Searching crystals that contain sodium for a given Young's modulus

Which of 11 crystals that contain sodium has a Young's modulus of 206.92 GPa, within 4.00 GPa? This is answered by calculating the Young's modulus of one candidate at a time, with MACE-MPA-0 in MACE. For each candidate, the formation energy is already known from previous calculations. These values are listed below.

\begin{tabular}{lrr}
\hline
candidate & structure & formation energy (eV/atom) \\
\hline
NaLiTa2Se6 & Cmmm & -0.66 \\
Na3P & ReO3 type & -0.24 \\
NaLaHf2O6 & P4/mmm & -3.42 \\
NaAg4Br5 & C2/m & -0.70 \\
NaAlH4 & I-4m2 & -0.14 \\
Na2La2Sb2O & Imm2 & -1.46 \\
NaLiAg2O2 & C2/c & -0.92 \\
KNaPd4O6 & R3m & -0.89 \\
Ba2NaBrO6 & Fm-3m & -1.49 \\
NaLiTi4O8 & F-43m & -2.94 \\
RbNaO2 & Pmmn & -1.11 \\
\hline
\end{tabular}

Within crystals that contain sodium, previous results show an opposite trend between the two properties: as the formation energy increases, the Young's modulus mostly decreases. The next candidate is chosen with this in mind.

RbNaO2 is calculated first, with a result of 34.27 GPa.

To bring the result up, the search picks a crystal with a lower formation energy: NaLaHf2O6 (-3.42 eV/atom). It gives 206.79 GPa.

With this result the search is complete. It took two runs in total.